Screening crystals that contain antimony by effective electron mass

The task was to find, among 9 crystals that contain antimony, one whose effective electron mass was 0.39 mₑ within 0.02 mₑ. Candidates were calculated one at a time with r2SCAN in the unnamed plane-wave code. Before these calculations, the crystal structures were relaxed with PBE.

The table below lists the minimum direct gap of each candidate from earlier calculations.

| candidate | structure | minimum direct gap (eV) |
|---|---|---|
| Bi2Sb2Te5Se | Cm | 0.637 |
| Y2Ni2BiSb | R3m | 1.128 |
| KSbSe2 | P2/c | 1.510 |
| Al2Ga2InSb5 | R3m | 0.300 |
| Al5Sb2P3 | R3m | 0.815 |
| Sr2TaSbO6 | I4/m | 2.079 |
| GaAlSb2 | Cm | 0.628 |
| Al5Sb2As2P | Cm | 1.446 |
| K6BiSb | P-6m2 | 0.539 |

In earlier results for crystals that contain antimony, the effective electron mass was mostly larger when the minimum direct gap was larger. The candidates were chosen with this in mind.

The effective electron mass of Al5Sb2As2P, the first candidate, was 0.36 mₑ. Since the result was too low, we chose KSbSe2, with a larger minimum direct gap of 1.510 eV. It gave 0.40 mₑ. This was the crystal the search had been looking for, found after two runs.